# Matching a target ionisation energy within films that contain germanium

Among 8 films that contain germanium, we look for an ionisation energy of 5.4 eV within 0.1 eV, running r2SCAN calculations in VASP for one candidate at a time. The candidates and their mean nearest-neighbour distances, known from earlier calculations, appear in the table.

| candidate | crystal structure | film | mean nearest-neighbour distance (Å) |
|---|---|---|---|
| Ge3C2(110) | Imm2 | 11.4 Å | 2.0230 |
| TiGeO4(010) | Cmmm | 9.6 Å | 1.8809 |
| Ge2N2O(110) | Cmc2_1 | 9.8 Å | 1.7725 |
| CsGeCl3(11-20) | R3m | 7.7 Å | 2.5742 |
| ZrGeO4(010) | P2_1/c | 4.7 Å | 1.8570 |
| VGe2B(11-20) | P3m1 | 7.2 Å | 2.1116 |
| Ca2GeSn(010) | Amm2 | 4.6 Å | 2.8909 |
| BaGeO3(001) | P2_12_12_1 | 12.8 Å | 1.9238 |

Among films that contain germanium, a larger mean nearest-neighbour distance mostly goes with a lower ionisation energy, according to earlier results. The search uses this to pick candidates.

1. Our first calculation, for Ge3C2(110), yields an ionisation energy of 4.8 eV.
2. The result is too low, so we move to a crystal with a smaller mean nearest-neighbour distance: TiGeO4(010), with 1.8809 Å. It gives 7.8 eV.
3. A linear estimate from the last two results suggests a mean nearest-neighbour distance of roughly 1.9946 Å. The closest remaining candidate is BaGeO3(001), with 1.9238 Å, whose calculation yielded 5.4 eV.

This is the crystal in question, and the search ends after three runs.